The question now is at which biaxial strain in the (0001) plane the volume per atom of Ga4As3P (R3m) reaches 23.162 Å³, to within 0.030 Å³. I answer it with PBE calculations in VASP 6.6.1. I can only run the calculation at -0.5, 0, +0.5 and +1 %, so I will restrict the search to these settings.

Starting at 0 %, I find 22.988 Å³.

So far the result is too low, and I know that stretching a crystal usually gives it more volume. That points me to +1 %. It gives 23.355 Å³.

The linear estimate from the last two runs is about +0.47 %. The nearest setting I can use is +0.5 %, and there I obtain 23.171 Å³.

This is close enough to the target of 23.162 Å³, and the search ends after three runs.